## On the pressure needed for a given lattice parameter a in Al4Sb2AsP (Pm)

For Al4Sb2AsP (Pm), the aim is a lattice parameter a of 5.7525 Å, within 0.0070 Å, and the pressure needed for it is sought through calculations with PBE in VASP. Runs could be performed at 0, 1.5, 3 and 4.5 GPa and at no other settings.

A first calculation at 3 GPa gives 5.7970 Å.

Here the value was too high, and pressure usually shortens the lattice parameters. The next setting chosen on that basis was 4.5 GPa, giving 5.7564 Å. That result is within the tolerance, and no further runs were needed.